## Search over pressure for a target change in volume per atom in GaCo (CsCl type)

At which pressure does the change in volume per atom of GaCo (CsCl type) come to −4.52 %, within 0.30 %? The question was answered with r2SCAN calculations carried out in the unnamed plane-wave code. Runs are available at 5, 10, 15 and 20 GPa and at no other settings, which means the setting in question can only be one of these.

A first calculation at 5 GPa yields −2.32 %.

With the first run placed at an extreme setting and its result too high, the remaining choices all lay on one side of it. The search therefore continued with 10 GPa, and the result there was −4.37 %.

The result is within the tolerance of the target, which concludes the search.